For In3Au (C2/m), the biaxial strain in the (001) plane is sought at which the density equals 9.528 g/cm³ within 0.010 g/cm³. The search uses PBEsol as implemented in VASP 6.6.1. The available runs are restricted to -2.25, -1.5, -0.75 and 0 %.

Starting at -2.25 % yields 9.756 g/cm³. The value so far is too high. Since stretching a crystal usually lowers its density, the next setting lies on the side this indicates, and -1.5 % gives 9.683 g/cm³. The last two points, joined by a straight line, meet the target at around +0.09 %. Taking the nearest available setting, 0 %, the result is 9.532 g/cm³. The target is reached to within tolerance, and the search ends.